The aim is to find the biaxial strain in the (0001) plane at which MgMoN2 (P6_3/mmc) has an in-plane stress of -13.799 GPa, to within 1.000 GPa. Each run uses PET-MAD-S 1.6 in UPET. No setting other than -2, -1, +1 and +2 % is available for a run.

Run one is made at +1 % and gives 6.208 GPa.

It is established that more stretching needs more tensile stress. With the value so far too high, the search continues at -2 %. The result is -13.832 GPa.

The target was -13.799 GPa. This result is within the tolerance, so no further run is needed.